We searched 16 crystals that contain gold for one with a maximum zone-centre phonon frequency without LO shift of 293.07 cm⁻¹, within 10.00 cm⁻¹. Each candidate was calculated in turn with PBEsol in VASP. The known mean atomic mass of every candidate is listed below.

| candidate | mean atomic mass (u) |
|---|---|
| InCu2Au (F-43m) | 110 |
| TaAu (P4/mmm) | 189 |
| VAu2 (Immm) | 148 |
| Au2HgN (P4/mmm) | 152 |
| CaAu2Si2 (I4/mmm) | 98 |
| LiGa2Au (Heusler) | 86 |
| TiAlAu (half-Heusler) | 91 |
| LiAuCl2 (P4/mmm) | 69 |
| AgAu (P4/mmm) | 152 |
| InAu2Sn (P3m1) | 157 |
| CuAuI2 (R3m) | 129 |
| CaAuAs (half-Heusler) | 104 |
| InAuSn (I4/mmm) | 144 |
| InAuS2 (P3m1) | 94 |
| Au3Pb (Pmmn) | 200 |
| ZrAu2 (I4/mmm) | 162 |

The choice of candidates followed a trend from earlier results for crystals that contain gold. In these, the maximum zone-centre phonon frequency without LO shift mostly falls as the mean atomic mass rises.

1. For TiAlAu, the first candidate, the maximum zone-centre phonon frequency without LO shift is 278.69 cm⁻¹.
2. The value is too low. The next candidate, LiGa2Au, has a lower mean atomic mass of 86 u and gives 290.91 cm⁻¹.

The result lies within the tolerance. This crystal is the one sought for a target of 293.07 cm⁻¹, found after two runs.